Picking a crystal from crystals of space group P3m1 that contain phosphorus by its density

Which of 13 crystals of space group P3m1 that contain phosphorus had a density of 5.07 g/cm³, within 0.10 g/cm³? To find out, we calculated the density of one candidate at a time, using PET-MAD-S 1.6 in UPET 0.3.1. To guide the search, we used the mean atomic mass, which was already known for all candidates. The table below gives it.

```json
[
  {"candidate": "GaInBiP", "mean atomic mass (u)": 106.12},
  {"candidate": "Al2BSbP2", "mean atomic mass (u)": 41.41},
  {"candidate": "Cd2PCl", "mean atomic mass (u)": 72.81},
  {"candidate": "InB2P3", "mean atomic mass (u)": 38.23},
  {"candidate": "AlIn5P6", "mean atomic mass (u)": 65.58},
  {"candidate": "MgHg2AsP", "mean atomic mass (u)": 106.28},
  {"candidate": "Ga3In3AsP5", "mean atomic mass (u)": 65.29},
  {"candidate": "Al2GaInP4", "mean atomic mass (u)": 45.30},
  {"candidate": "Li3LaSbP", "mean atomic mass (u)": 52.08},
  {"candidate": "GaInSbP", "mean atomic mass (u)": 84.32},
  {"candidate": "Al4Tl4Sb3AsP4", "mean atomic mass (u)": 93.10},
  {"candidate": "AlGa3As2P2", "mean atomic mass (u)": 55.99},
  {"candidate": "AlGa4InP6", "mean atomic mass (u)": 50.54}
]
```

We used a trend seen in earlier results for crystals of space group P3m1 that contain phosphorus: those with a higher mean atomic mass mostly had a higher density. This guided which candidate we picked.

The first candidate was Al2BSbP2, and its density came out as 3.46 g/cm³. This was too low, so next we chose a crystal with a higher mean atomic mass: Cd2PCl, whose mean atomic mass is 72.81 u. It gave 4.35 g/cm³. We drew a straight line through the last two results. It reached the target at a mean atomic mass of about 98.21 u, so we took Al4Tl4Sb3AsP4, the closest remaining candidate at 93.10 u. It gave 5.66 g/cm³. A straight line through the last two results gave about 83.96 u for the mean atomic mass we needed. The closest candidate still available was GaInSbP, at 84.32 u, and it gave 5.12 g/cm³. That was close enough, and we had found the crystal we were after.